The task: find the biaxial strain in the (0001) plane that gives Mg2TiGeO6 (R3) a band gap of 5.894 eV, within 0.007 eV. We calculate with GLLB-SC in GPAW. We take the structures as relaxed with LDA. Our data set gives results at -3, -2, -1 and 0 % only.

We begin with 0 %. This gives 5.836 eV.

With the first run placed at the extreme end of the range and its result too low, the search could only move in one direction. -1 % was therefore tried next, giving 5.891 eV.

The result is within the tolerance, so no further run is needed.